The search looks among 10 crystals that contain tin for one with a band gap of 1.35 eV, within 0.10 eV. Each candidate is calculated in turn with PBEsol in the unnamed code.

The following table shows the volume per atom for each candidate, taken from earlier calculations.

| candidate | volume per atom (Å³) |
|---|---|
| CdSnAsP (Cc) | 26.45 |
| Si6GeSn2C3 (P1) | 17.27 |
| Ca2TiSnO6 (Pmm2) | 12.52 |
| KLaSn2O6 (P4/mmm) | 13.37 |
| Mg2GeSnSe6 (R3) | 23.24 |
| Cu2HgSnTeSeS2 (Cm) | 23.65 |
| WSnO5 (Pmc2_1) | 15.99 |
| Zr2SiSnO8 (P-1) | 11.23 |
| GeSn2Pb2 (Imm2) | 34.87 |
| SiGe4Sn3C8 (Fmm2) | 13.08 |

Earlier results for crystals that contain tin show that those with a larger volume per atom mostly have a smaller band gap. This trend guided the choice of candidates. The first calculation, for Zr2SiSnO8, gives 2.72 eV. This lies above the target. A larger volume per atom is needed. Si6GeSn2C3 has 17.27 Å³ and gives 0.00 eV. The last two results define a straight line. It reaches the target near a volume per atom of 14.27 Å³. KLaSn2O6, with 13.37 Å³, is closest. It yields 1.49 eV. This is too high. A crystal with a larger volume per atom is next. This is WSnO5, with a volume per atom of 15.99 Å³. It gives 1.33 eV. This is the crystal that was looked for. No further crystals were checked.